We searched 10 crystals that contain zinc for one with a band gap of 3.776 eV, within 0.100 eV, calculating the band gap of each candidate in turn with LDA in ABINIT. The crystal structures had been relaxed beforehand with PBE. The known mean atomic mass of each candidate is given below.

| candidate | mean atomic mass (u) |
|---|---|
| Mg3ZnN (Pm-3m) | 30 |
| Sr2ZnMoO6 (Fm-3m) | 43 |
| Mg3ZnO4 (Cmmm) | 25 |
| ZnAl2O4 (spinel) | 26 |
| Zn2PbN2 (P-3m1) | 73 |
| MgZn2N2 (P-3m1) | 37 |
| Mg2ZnO3 (P-3m1) | 27 |
| ZnCd3N (Pm-3m) | 83 |
| Ba2ZnHgO4 (P4/mmm) | 76 |
| ZnSe (wurtzite) | 72 |

The choice of the next candidate followed earlier results for crystals that contain zinc, in which a higher mean atomic mass was mostly accompanied by a smaller band gap.

The search began with Ba2ZnHgO4. Its band gap was calculated as 0.000 eV. With the result too low, we chose ZnAl2O4, whose mean atomic mass of 26 u was lower. Its calculation gave 3.826 eV. This crystal met the requirement, and no further candidates were checked.